Films with (110) faces: screening for a target ionisation energy

Of 11 films with (110) faces, the one whose ionisation energy equals 5.82 eV to within 0.10 eV is to be identified. Calculations are done singly, with r2SCAN using the unnamed plane-wave code. The mean nearest-neighbour distance of each candidate is known from earlier calculations and is listed below.

| candidate | crystal structure | film | mean nearest-neighbour distance (Å) |
|---|---|---|---|
| SrGeF6(110) | Fm-3m | 14.9 Å | 1.868 |
| SnPbO3(110) | Cmcm | 9.3 Å | 2.090 |
| K2O(110) | antifluorite | 11.2 Å | 2.682 |
| BAs(110) | zinc blende | 10.2 Å | 2.038 |
| SrCaTe2(110) | P4/mmm | 12.9 Å | 3.215 |
| Ba2Sn3O8(110) | C2/m | 11.4 Å | 2.117 |
| InSb(110) | zinc blende | 4.6 Å | 2.791 |
| Cd2SeS(110) | I-42d | 4.2 Å | 2.495 |
| ZnCdO2(110) | – | 9 Å, Cd at the surface | 2.161 |
| CuBSe2(110) | I-42d | 3.7 Å | 2.055 |
| Ca2Ge3O8(110) | C2/m | 5.1 Å | 1.839 |

The choice is guided by a trend seen in earlier results for films with (110) faces: where the mean nearest-neighbour distance is larger, the ionisation energy is mostly lower. For K2O(110), the first candidate, the calculation gave 2.52 eV. The result falls short of the target. The next candidate is therefore Ca2Ge3O8(110), whose mean nearest-neighbour distance is smaller at 1.839 Å. Its result was 7.24 eV. The straight line through the two latest results met the target at a mean nearest-neighbour distance of about 2.093 Å, and SnPbO3(110), at 2.090 Å, was the nearest candidate left. It gave 5.56 eV. A linear estimate from the last two results placed the target at a mean nearest-neighbour distance of about 2.051 Å. The nearest candidate left was CuBSe2(110) (2.055 Å), which gave 5.83 eV. This identifies the crystal in question, and no further candidates were examined.